We search 10 crystals that contain nitrogen for an estimated Vickers hardness of 4.61 GPa within 0.40 GPa, running SevenNet-0 in SevenNet on one candidate after another.

For each candidate, the mean nearest-neighbour distance is known from earlier calculations and appears in the following table.

| candidate | structure | mean nearest-neighbour distance (Å) |
|---|---|---|
| Si2Ge3SnN8 | Pm | 1.8101 |
| B2PN | I-42d | 1.6986 |
| Al3Ga2P4N | Cm | 2.2051 |
| Al10GaInP6N6 | P1 | 2.0679 |
| In3SbAsN | P3m1 | 2.4608 |
| Ga4InN5 | R3m | 1.9731 |
| Al2GaN3 | P3m1 | 1.9145 |
| Si3Sn3N8 | C2 | 1.8146 |
| Si3Ge3N8 | R3 | 1.7743 |
| Ga6P5N | C222 | 2.2578 |

Within crystals that contain nitrogen, a larger mean nearest-neighbour distance mostly means a lower estimated Vickers hardness, as earlier results show. This trend steers the selection.

1. The search begins with Al3Ga2P4N. Its estimated Vickers hardness comes out at 5.30 GPa.
2. Too high. The next choice is Ga6P5N, with a larger mean nearest-neighbour distance of 2.2578 Å, and it returns 4.55 GPa.

That value meets the target, which identifies this crystal and ends the search.